This entry records a search among 11 crystals of space group Pm for one with a minimum direct gap of 3.78 eV, within 0.10 eV. Candidates are calculated one after another with LDA, using Quantum ESPRESSO. The volume per atom of each candidate, known from earlier calculations, is listed below.

```
candidate   volume per atom (Å³)
GaAl3N4                    10.47
Al3GaSb4                   28.19
Si5GeN8                    10.56
Si2Ge3SnN8                 12.01
HfSiC2                     11.77
Ge2SiN4                    11.48
In7BAs2P6                  23.42
GeSn5N8                    15.30
Hf5GeN8                    14.83
TaVO5                      11.87
AlIn7As2P6                 24.67
```

Among crystals of space group Pm, a larger volume per atom has mostly gone with a smaller minimum direct gap in earlier results. The search uses this to pick the next candidate. First, In7BAs2P6 is calculated: 0.15 eV. Too low, so GaAl3N4 is chosen next for its smaller volume per atom of 10.47 Å³. Its result is 3.72 eV. The target is met by GaAl3N4, at 3.72 eV, after two runs.